Here it is shown how the biaxial strain in the (0001) plane can be found at which the density of SiC (P6_3mc) equals 3.12 g/cm³ to within 0.02 g/cm³. Each run is a calculation with Tersoff in LAMMPS. It should be kept in mind that runs are possible at -3, -1.5, 0, +1.5 and +3 % and at no other settings.

The search is started at -3 %, where 3.46 g/cm³ is obtained.
So far the result is too high. It is known that stretching a crystal usually lowers its density. Accordingly, 0 % is tried next, and 3.30 g/cm³ is obtained.
The next setting is found with a straight line through the last two runs, which meets the target at about +3.4 %. At +3 %, the nearest setting available, a value of 3.13 g/cm³ is obtained.
The result is close enough to the target, 3.12 g/cm³, and no further runs are needed. In total, three runs were made.